Here we search for the biaxial strain in the (001) plane at which the volume per atom of MoGe2 (I4/mmm) equals 15.362 Å³ to within 0.020 Å³, using PBE in GPAW. We can only run the calculation at -0.5, 0, +0.5 and +1 %.

To begin with, we calculate at +0.5 % and get 15.466 Å³. With the value too high at this point, the physics helps: stretching a crystal usually gives it more volume. Following that, the next setting is -0.5 %, which gave 15.232 Å³. A straight line through the last two runs reaches the target at about +0.06 %. The nearest available setting is 0 %, which gives 15.348 Å³. That is inside the tolerance for a target of 15.362 Å³, so we stop after three runs.